Which of 12 crystals of three elements reaches a refractive index of 2.284, within 0.050? To answer this, I computed the refractive index of one candidate at a time with PBEsol in VASP.

Table 1 lists the minimum direct gap of each candidate, taken from earlier calculations.

```
candidate         structure  minimum direct gap (eV)
NaTaO3     cubic perovskite                    2.971
B5As2P3                 R3m                    2.567
ScInO3                  R3c                    2.817
LiMgN              P4_2/mmc                    2.128
HfSiO4                F-43m                    4.918
AgAsF4               Pmn2_1                    2.246
Be2TeSe               P-4m2                    1.699
AlAuS2             P6_3/mmc                    1.672
Cs3RbCl4              Im-3m                    4.957
ScTlS2             P6_3/mmc                    1.516
Zr2N2O               I4/mmm                    1.873
Na3AgS2                Ibam                    2.544
```

Earlier results for crystals of three elements show that those with a larger minimum direct gap mostly have a lower refractive index. I used this trend to guide the choice of candidates. I started the search with Zr2N2O, whose refractive index came out as 2.436. Since the result is above the target, the next candidate was LiMgN, with a larger minimum direct gap of 2.128 eV. This gave 2.259. The crystal thus meets the criterion, and the search was complete after two runs.